The task is to find the pressure at which PtS2 (CdI2 type) has a shortest interatomic distance of 2.356 Å, within 0.009 Å, using PBE+D3(BJ) calculations in the unnamed code. The search is confined to -2, -1, 0, 3, 7, 15, 30, 50, 75 and 100 GPa, as these are the only settings at which runs can be made.

The first run, at 0 GPa, gives 2.395 Å. The result so far is too high, and physics points the way: pressure usually brings the atoms closer together. Moving accordingly to 50 GPa gives 2.281 Å. The last two points, joined by a straight line, suggest about 17.1 GPa. Taking the nearest setting, 15 GPa, the result is 2.351 Å. Close enough: the search is complete.

Here are all of those runs side by side, in the order in which they were carried out.

```json
[
  {"pressure (GPa)": 0, "shortest distance (Å)": 2.395},
  {"pressure (GPa)": 50, "shortest distance (Å)": 2.281},
  {"pressure (GPa)": 15, "shortest distance (Å)": 2.351}
]
```